Which of 15 crystals that contain barium has a band gap of 3.711 eV, within 0.200 eV? Band gap is calculated for one candidate at a time with WC in GPAW. Structure relaxation was carried out with PBEsol prior to the calculations reported here.

Known values of mean atomic mass for all candidates:

<table>
<tr><th>candidate</th><th>mean atomic mass (u)</th></tr>
<tr><td>Ba2LaCu2BiO7 (Pmm2)</td><td>66.3</td></tr>
<tr><td>Ba2SrSO6 (Fm-3m)</td><td>49.0</td></tr>
<tr><td>BaSrHfSnO6 (P4_2/mmc)</td><td>61.8</td></tr>
<tr><td>BaNi2As2 (C2/m)</td><td>80.9</td></tr>
<tr><td>BaSrHfSnO6 (P4/nmm)</td><td>61.8</td></tr>
<tr><td>Ba2InSbTe5 (Cmc2_1)</td><td>127.7</td></tr>
<tr><td>BaNi2GeAs (C2/m)</td><td>80.5</td></tr>
<tr><td>BaSrIClF2 (Pm)</td><td>70.9</td></tr>
<tr><td>BaCaF4 (R-3m)</td><td>42.2</td></tr>
<tr><td>Ba2SrTeO6 (R-3)</td><td>58.6</td></tr>
<tr><td>Ba2N (R-3m)</td><td>96.2</td></tr>
<tr><td>Ba2NiPtSe6 (P-3m1)</td><td>100.2</td></tr>
<tr><td>Ba2ZnWO6 (Fm-3m)</td><td>62.0</td></tr>
<tr><td>BaCuSnO4 (I4mm)</td><td>54.8</td></tr>
<tr><td>BaSrZr2O6 (Pmm2)</td><td>50.3</td></tr>
</table>

Trend used for selection, valid for crystals that contain barium: a higher mean atomic mass usually goes with a smaller band gap, according to earlier results.

Ba2ZnWO6 is calculated first. Result: 2.945 eV. This is too low, so a crystal with a lower mean atomic mass is next: BaCuSnO4, with 54.8 u. It gives 0.000 eV. The result for BaCuSnO4 moved away from the target, contrary to the rule of thumb. Mean atomic mass is therefore not the only factor. Since the value is below the target, BaCaF4 is chosen for its lower mean atomic mass (42.2 u). Result: 6.543 eV. Fitting a straight line to the last two points gives a mean atomic mass of about 47.7 u. Ba2SrSO6, at 49.0 u, is the nearest match left. It yields 3.655 eV. This is the crystal being searched for, and the search ends.